We search 11 crystals of four elements for a formation energy of -1.605 eV/atom, within 0.090 eV/atom. One candidate is calculated at a time, with SevenNet-0 in SevenNet. The mean atomic mass is already known for each candidate:

| candidate | structure | mean atomic mass (u) |
|---|---|---|
| Ca8Bi3SbO2 | Amm2 | 78.7 |
| Sr2ZrSnO6 | C2/m | 48.1 |
| BaCaRu2O6 | Amm2 | 47.6 |
| LaYGa2O6 | R32 | 46.3 |
| In4Ni6AuPd | Pmm2 | 92.9 |
| Hf4TiCN4 | R3m | 83.0 |
| ZrSnPb2O6 | Fm-3m | 72.0 |
| LiLaTi2O6 | Amm2 | 33.8 |
| MgZnSnSe4 | C2/m | 74.9 |
| YAl4BN6 | P3m1 | 24.3 |
| Na4TaSb3O12 | P-1 | 41.5 |

Earlier results for crystals of four elements show that those with a higher mean atomic mass mostly have a higher formation energy. This guides the choice.

1. First we calculate Sr2ZrSnO6. The formation energy is -2.783 eV/atom.
2. The result is below the target. Next is Ca8Bi3SbO2, whose mean atomic mass is higher, at 78.7 u. It gives -1.560 eV/atom.

This crystal meets the target of -1.605 eV/atom. The search ends here.